### Screening of films with (110) faces for a given ionisation energy

Candidates are taken from 13 films with (110) faces and calculated one by one with VASP at the HSE06 level, until one has an ionisation energy within 0.1 eV of 4.8 eV. Input structures: relaxed with PBEsol. The band gap of each candidate is known from earlier calculations:

| candidate | crystal structure | film | band gap (eV) |
|---|---|---|---|
| CdS(110) | zinc blende | 8.3 Å | 2.736 |
| SiO2(110) | – | 12 Å, O at the surface | 5.817 |
| CdTe(110) | zinc blende | 9.3 Å | 2.271 |
| CdSnAs2(110) | I-42d | 4.3 Å | 1.677 |
| HgTe(110) | zinc blende | 6.9 Å | 1.416 |
| YbH2(110) | Pnma | 4.4 Å | 3.792 |
| ThSiO4(110) | – | 13 Å, O at the surface | 5.923 |
| CaTe(110) | rock salt | 11.1 Å | 2.093 |
| MoSnO4(110) | I4_1md | 4.7 Å | 3.777 |
| SnSe(110) | rock salt | 8.4 Å | 1.099 |
| NaLiCl2(110) | P4/mmm | 10.7 Å | 6.592 |
| RbI(110) | CsCl type | 18.5 Å | 4.224 |
| AlP(110) | zinc blende | 11.6 Å | 1.934 |

For films with (110) faces, earlier results indicate that the ionisation energy is mostly higher where the band gap is larger. Candidates are selected accordingly.

The search starts with YbH2(110), which gives 5.1 eV. Above target. A candidate with a smaller band gap is taken: MoSnO4(110), band gap = 3.777 eV, giving 7.3 eV. MoSnO4(110) does not follow the rule of thumb: its result lies further from the target. Band gap alone does not determine the outcome. Since the value is above the target, SnSe(110) is chosen for its smaller band gap (1.099 eV). Result: 4.8 eV. This crystal fits the search, which ends after three runs.